Screening crystals of space group P4/mmm for a target longitudinal speed of sound

Which of 9 crystals of space group P4/mmm reaches a longitudinal speed of sound of 6.099 km/s, within 0.050 km/s? MACE-MPA-0 calculations in MACE 0.3.16 test one candidate at a time.

Earlier calculations already provide the mean nearest-neighbour distances of the candidates, shown here:

| candidate | mean nearest-neighbour distance (Å) |
|---|---|
| GaCo4Ru3 | 2.571 |
| VMoC2 | 2.137 |
| TiTaAl2 | 2.807 |
| InNi2Cu | 2.634 |
| ZrHf3N4 | 2.250 |
| TiTaSiC | 2.332 |
| Co2NiRu | 2.552 |
| Co4Ni5Mo3 | 2.523 |
| CdPbS2 | 2.886 |

Among crystals of space group P4/mmm, those whose mean nearest-neighbour distance is larger have mostly shown a lower longitudinal speed of sound in earlier results. The search uses this as a guide.

The search starts with GaCo4Ru3, which gives 5.883 km/s. To go up, the next choice is Co4Ni5Mo3, whose mean nearest-neighbour distance of 2.523 Å is smaller. It gives 5.800 km/s. Moving away from the target, Co4Ni5Mo3 shows that mean nearest-neighbour distance is not the only factor. The search goes on. To go up, the next choice is TiTaSiC, whose mean nearest-neighbour distance of 2.332 Å is smaller. It gives 6.108 km/s. That matches the target of 6.099 km/s, so this is the crystal sought, found after three runs.